To find the biaxial strain in the (001) plane that gives TaW2 (Fmmm) a maximum zone-centre phonon frequency without LO shift of 177.16 cm⁻¹ (within 0.90 cm⁻¹), I ran a series of SevenNet-0 calculations in SevenNet. Runs can be set up at -0.75, 0, +0.75 and +1.5 %, but not at any setting other than these.

The first run, at +0.75 %, gives 169.75 cm⁻¹.

Since the result is too low and a single run cannot tell the direction, I checked +1.5 % as well. The result there is 176.60 cm⁻¹. That falls within the tolerance around the target, which ends the search.